Among 8 crystals that contain tin, the aim is to find one with a band gap of 2.0 eV, within 0.2 eV, by calculating the band gap with SCAN in GPAW for one candidate after another.

For each candidate, earlier calculations give the mean nearest-neighbour distance shown in the table.

| candidate | structure | mean nearest-neighbour distance (Å) |
|---|---|---|
| MgSn | rock salt | 2.95 |
| ZnCdSn2O6 | R3 | 2.05 |
| SnSiO4 | F-43m | 1.66 |
| CsKSnH6O6 | R3 | 1.29 |
| SnO2 | P4_2/mnm | 2.06 |
| SnTe | rock salt | 3.16 |
| AlAu2Sn | P-6m2 | 2.70 |
| Ni2CuSn | F-43m | 2.56 |

The choice is guided by earlier results for crystals that contain tin: in these, a larger mean nearest-neighbour distance mostly comes with a smaller band gap. To begin with, SnSiO4 is calculated and yields 3.8 eV. Too high a result calls for a larger mean nearest-neighbour distance, and SnO2, with 2.06 Å, gives 1.9 eV. Since this is within the tolerance of the target value, this crystal is the one that was looked for, found after two runs.